Which of the 10 crystals that contain germanium has a band gap of 2.41 eV, to within 0.10 eV? Calculations with WC in FLEUR MaX-R8.1 answer this, taking one candidate at a time. Crystal structures were relaxed beforehand with PBEsol. For every candidate the mean atomic mass is available in advance:

| candidate | mean atomic mass (u) |
|---|---|
| ZrNiGe (half-Heusler) | 74 |
| Ni2Pt2Si3Ge (Pm) | 83 |
| Si2GeSn2Pb (P3m1) | 96 |
| ZrSi2GeO8 (Cmm2) | 29 |
| GeSn2Sb (Cm) | 108 |
| CuAgPdGe (F-43m) | 88 |
| GePbSeS (R3m) | 98 |
| Si2GeSnO8 (P-1) | 31 |
| LaMg2Ge2 (P-3m1) | 67 |
| SiGe2 (P3m1) | 58 |

Earlier results for crystals that contain germanium show that those with a higher mean atomic mass mostly have a smaller band gap. This guides the choice of the next candidate. Run 1: Si2GeSn2Pb, 0.00 eV. The result falls short of the target. The next candidate has a lower mean atomic mass: ZrSi2GeO8 (29 u), giving 2.42 eV. This is the crystal sought. The search is complete after two runs.